Here the question is which of 13 crystals of four elements reaches a maximum zone-centre phonon frequency without LO shift of 275 cm⁻¹ within 20 cm⁻¹, answered by calculating one candidate at a time with PBE+D3(BJ) in CP2K 2026.2.

From earlier calculations, the bulk modulus is already known for every candidate. These values are collected below.

\begin{tabular}{lrr}
\hline
candidate & structure & bulk modulus (GPa) \\
\hline
CdSnTeSe & Pmm2 & 36.6 \\
Cd2HgSeS2 & P3m1 & 53.4 \\
GaInAsP & R3m & 65.5 \\
AlInSbN & P3m1 & 69.3 \\
Ga4SbPN2 & I-42m & 94.2 \\
GaInSbN & Pmm2 & 68.0 \\
AlInSbAs & P3m1 & 53.5 \\
AlBSbAs & R3m & 79.5 \\
Al2GaSb2As & P3m1 & 56.3 \\
Al2GaInO6 & R3 & 194.9 \\
AlGaInP3 & Imm2 & 78.1 \\
GaIn2Sb2As & Imm2 & 46.8 \\
AlInSbP & P3m1 & 57.8 \\
\hline
\end{tabular}

For crystals of four elements, earlier results indicate that the maximum zone-centre phonon frequency without LO shift is mostly higher where the bulk modulus is higher. This relation was used to choose candidates.

First in line is AlInSbP, yielding 409 cm⁻¹.

As the value is above the target, CdSnTeSe is chosen next for its lower bulk modulus of 36.6 GPa, and it gives 131 cm⁻¹.

A linear estimate from the last two results places the target near a bulk modulus of 47.6 GPa, so GaIn2Sb2As, at 46.8 GPa the closest among those left, is calculated next. It yields 238 cm⁻¹.

Joining the last two results by a straight line gives an estimated bulk modulus of about 50.3 GPa, and Cd2HgSeS2, with 53.4 GPa, is the closest candidate left. Its result is 283 cm⁻¹.

This matches 275 cm⁻¹ within the tolerance, and the search ends with this crystal.